## Screening crystals that contain magnesium for a chosen minimum direct gap

Here the question was which of 10 crystals that contain magnesium reaches a minimum direct gap of 10.724 eV, to within 0.100 eV. The candidates were done one after another with HSE06@PBE in GPAW. For the crystal structures, a relaxation with another method, PBEsol, was done first. Before starting, we already had the mean atomic mass for all candidates, given in the following table.

<table>
<tr><th>candidate</th><th>mean atomic mass (u)</th></tr>
<tr><td>MgZn3S4 (Pmn2_1)</td><td>43.59</td></tr>
<tr><td>MgAg2SiSe4 (I-4)</td><td>73.00</td></tr>
<tr><td>Mg4ZnCdO6 (P-3m1)</td><td>30.92</td></tr>
<tr><td>Lu2MgS4 (spinel)</td><td>71.78</td></tr>
<tr><td>Li6MgF8 (Fm-3m)</td><td>14.53</td></tr>
<tr><td>MgGeS3 (R-3)</td><td>38.62</td></tr>
<tr><td>Mg2OsH6 (Fm-3m)</td><td>27.21</td></tr>
<tr><td>Mg3Sb2 (P-3m1)</td><td>63.29</td></tr>
<tr><td>Mg4Zn3O7 (C2/m)</td><td>28.95</td></tr>
<tr><td>Mg2ZnCdS4 (P4mm)</td><td>44.33</td></tr>
</table>

Earlier results for crystals that contain magnesium show that those with a higher mean atomic mass mostly have a smaller minimum direct gap. That gives a sensible way to choose which candidate to try. The search begins with Mg3Sb2. Its minimum direct gap is 1.744 eV. Too low, so the next choice is a crystal whose mean atomic mass is lower. That is Mg2OsH6, at 27.21 u, and it comes out at 4.590 eV. Since the value falls short, the next candidate is Li6MgF8, whose mean atomic mass of 14.53 u is lower. The result is 10.738 eV. This crystal is the answer, since its result is within the tolerance of the target.